**Search over biaxial strain in the (001) plane for a prescribed mean nearest-neighbour distance of TaNbAl6 (C2/m)**

We sought the biaxial strain in the (001) plane at which the mean nearest-neighbour distance of TaNbAl6 (C2/m) reaches 2.737 Å, within 0.002 Å, using PET-OMat-S calculations in UPET. Runs are available at -2, -1, 0, +1 and +2 % and at no other settings.

The first run, at 0 %, gives 2.729 Å. The value obtained so far is too low. Since stretching a crystal usually moves its atoms apart, the next run was made at +2 %, which gives 2.742 Å.

A linear estimate based on the last two points places the target near +1.2 %. We therefore ran at +1 %, the closest setting available, and obtained 2.736 Å. This meets the target within the tolerance, and the search is therefore complete.